### The biaxial strain in the (001) plane at which Nb2P5 (Pnma) reaches a given volume per atom

Task: find the biaxial strain in the (001) plane at which Nb2P5 (Pnma) has a volume per atom of 16.258 Å³, within 0.020 Å³. The runs use SevenNet-0 in SevenNet 0.13.0. The choice of setting is limited to -1, -0.5, 0, +0.5 and +1 %.

We begin at 0 % and get 16.079 Å³. So far the value is too low. Since stretching a crystal usually gives it more volume, we move to +1 %. The result is 16.260 Å³. That is close enough. The search took two runs.